# Finding the strain along [001] under uniaxial stress that gives C (diamond) a chosen Debye temperature

For C (diamond), the task is to find the strain along [001] under uniaxial stress at which the Debye temperature equals 2200 K to within 2 K. The runs below are PBEsol calculations done in Quantum ESPRESSO 7.5. Keep in mind that the settings are fixed in advance. Only -1, 0, +1 and +2 % can be used.

As a starting point, we take 0 %. The result is 2228 K. The result lies too high. One point alone does not show the trend, so we add a run at +2 %, which yields 2200 K. This meets the tolerance, and the search finishes.